Strain along [0001] under uniaxial stress required for a given volume per atom of Se (P3_221)

For Se (P3_221), the strain along [0001] under uniaxial stress is varied until the volume per atom equals 24.357 Å³ within 0.009 Å³. Each run uses PBE+D3(BJ) in VASP. Runs are possible only at the following settings: -2, -1, 0, +1 and +2 %.

A first calculation at 0 % gives 24.438 Å³.
Too high. A second run at +2 % is needed to see which way the value moves. It gives 24.362 Å³.
This meets the target of 24.357 Å³: at +2 % the value is 24.362 Å³. The search took two runs.